# Screening of crystals that contain gallium for a target band gap

Calculations with LDA in GPAW are made, candidate by candidate, to find which of 10 crystals that contain gallium reaches a band gap of 0.64 eV within 0.05 eV. Before these calculations, the structures were relaxed with HSE06.

Values of mean atomic mass, already known, are tabulated for the candidates below.

\begin{tabular}{lrr}
\hline
candidate & structure & mean atomic mass (u) \\
\hline
Ga8Sb7P & P3m1 & 90.1 \\
GaCuTe2 & I-42d & 97.1 \\
GaP & wurtzite & 50.3 \\
Al3GaAs2P2 & P-1 & 45.3 \\
Al5Ga3As4P4 & Cm & 48.0 \\
GaCd2AgS4 & I-42m & 66.3 \\
GaCdSbSe & R3m & 95.7 \\
Ga2Cu2Te3S & C2 & 85.2 \\
AlGaTeS2 & P4\_3 & 57.7 \\
MgGa2SiAs4 & Ama2 & 61.4 \\
\hline
\end{tabular}

For crystals that contain gallium, earlier results indicate that the band gap is mostly smaller where the mean atomic mass is higher. Candidates are chosen accordingly.

1. The band gap of GaP, taken first, comes out as 1.23 eV.
2. With the result too high, GaCd2AgS4 is calculated next, as its mean atomic mass of 66.3 u is higher. The value obtained is 0.74 eV.
3. As the last value lies above the target, Ga2Cu2Te3S, with a higher mean atomic mass of 85.2 u, follows. It yields 0.24 eV.

The search is closed without a match. A mean atomic mass between 66.3 u and 85.2 u is called for by the results and the search rule, but none of the untried candidates lies in that interval. The nearest value was found for GaCd2AgS4 (0.74 eV).